## Matching a wanted band gap within crystals of three elements

We look for a crystal with a band gap of 6.16 eV, give or take 0.08 eV, among 10 crystals of three elements. Each candidate is calculated in turn with HSEsol in VASP. Before these calculations, the structures were relaxed with a different method, HSE06+D3. Below are the candidates together with their known mean atomic mass.

| candidate | structure | mean atomic mass (u) |
|---|---|---|
| CSO | R3m | 20 |
| Bi2TeSe2 | R-3m | 141 |
| Mo4Se7S | R3m | 81 |
| Zr2SeS3 | P-3m1 | 60 |
| ZrSeS | P2/m | 67 |
| ZrHfSe6 | P-1 | 93 |
| InGeTe3 | R-3 | 114 |
| In2TeSe | P-3m1 | 109 |
| MgPSe3 | R-3 | 58 |
| Zr2Se3S | P-3m1 | 75 |

In crystals of three elements, as earlier results show, the band gap mostly decreases as the mean atomic mass becomes higher. This served as our guide in the search. Our first candidate, Zr2SeS3, gives a band gap of 1.36 eV. The result is below the target. We therefore pick CSO, whose mean atomic mass is lower at 20 u, and obtain 6.13 eV. That matches the target of 6.16 eV, and the search stops after two runs.